The search covers 12 crystals that contain sulfur, looking for one with a density of 5.56 g/cm³, within 0.20 g/cm³. Each candidate is calculated separately with PET-OMat-S in UPET 0.3.1. The mean atomic mass of every candidate is already known and listed below.

\begin{tabular}{lrr}
\hline
candidate & structure & mean atomic mass (u) \\
\hline
Mg4TeSeS2 & P3m1 & 46 \\
ZnIn2S4 & I-4 & 60 \\
VS & WC type & 42 \\
GaAuS2 & R-3m & 83 \\
GeSn4Te2S3 & R3m & 90 \\
Zn4TeSeS2 & Cm & 67 \\
Mg4TeSeS2 & P-4m2 & 46 \\
Nb3CS2 & P-3m1 & 59 \\
Cd5Hg2S7 & R3m & 85 \\
Pb4Se3S & Pm-3m & 137 \\
Ga4CdAs4S & R3m & 72 \\
BeHgS2 & R3m & 68 \\
\hline
\end{tabular}

Earlier results for crystals that contain sulfur show that those with a higher mean atomic mass mostly have a higher density. This guides the choice of the next candidate.

We begin with Pb4Se3S. Its density comes out as 7.78 g/cm³. The result lies above the target. We move to a crystal with a lower mean atomic mass, GeSn4Te2S3 (90 u), and get 5.49 g/cm³. That is close enough to the target to end the search, after two runs, with this crystal.